Search among crystals of space group R3m for a crystal with the wanted effective hole mass

Which of these 9 crystals of space group R3m comes to an effective hole mass of 0.754 mₑ within 0.040 mₑ? Candidates are taken one at a time, with LDA calculations in FLEUR. The crystal structures had been relaxed beforehand with rev-vdW-DF2.

For each candidate, the minimum direct gap from previous calculations is listed below.

```
candidate  minimum direct gap (eV)
HgSnS2                        0.79
InPO3                         1.04
BAsN2                         1.41
HgPbS2                        0.76
AgPO3                         1.38
ZnSnSeS                       0.80
SrSnS3                        0.58
BN                            4.53
GeBiSbTe4                     0.33
```

Among crystals of space group R3m, a larger minimum direct gap has mostly gone with a larger effective hole mass in earlier results. The search uses this as a guide. Starting with InPO3: 0.919 mₑ. As the result is above the target, the next candidate should have a smaller minimum direct gap. HgSnS2, at 0.79 eV, comes out at 0.753 mₑ. That is the one. Two runs in all.